Among 12 crystals with the half-Heusler structure that contain gold, the one with a mean nearest-neighbour distance of 2.6320 Å, within 0.0100 Å, was sought by calculating one candidate after another with r2SCAN in VASP 6.6.1. The mean atomic mass, already known for each candidate, is listed in the following table.

\begin{tabular}{lr}
\hline
candidate & mean atomic mass (u) \\
\hline
CaAuBi & 149 \\
InAgAu & 140 \\
ScAuGe & 105 \\
ScAuSn & 120 \\
TiGaAu & 105 \\
HfInAu & 163 \\
TiAlAu & 91 \\
InCuAu & 125 \\
MnAuSi & 93 \\
MgAlAu & 83 \\
ScAuSi & 90 \\
InAuSn & 144 \\
\hline
\end{tabular}

Earlier results for crystals with the half-Heusler structure that contain gold show that those with a higher mean atomic mass mostly have a larger mean nearest-neighbour distance, and this guided the choice of candidates.

The first calculation, for HfInAu, gives a mean nearest-neighbour distance of 2.7809 Å. Since the result lies above the target, the next candidate has a lower mean atomic mass. It is InCuAu, at 125 u, and it gives 2.6915 Å. To bring the value down, the search moves to a lower mean atomic mass and takes ScAuGe (105 u), which gives 2.7014 Å. The result for ScAuGe moved away from the target, against the rule of thumb, so the mean atomic mass is evidently not all that counts. The search goes on. Being too high, the result leads to TiAlAu, a candidate with a lower mean atomic mass of 91 u. Its calculation gives 2.6274 Å. This is the crystal that was sought, and the search ends here.